## Dependence of the density of Sn2SeS3 (Pm) on the biaxial strain in the (100) plane

This section determines the biaxial strain in the (100) plane that brings the density of Sn2SeS3 (Pm) to 4.831 g/cm³, to within 0.006 g/cm³, using PBE+D3(BJ) as implemented in GPAW 26.7.0. Calculations are available only at the settings 0, +1, +2 and +3 %.

The initial run is made at 0 % and gives 4.921 g/cm³. At this stage the value was too high. It is known that stretching a crystal usually lowers its density. The search therefore turned to +2 %, and the result was 4.830 g/cm³. Since this value is within the tolerance of the target value, no further runs are needed.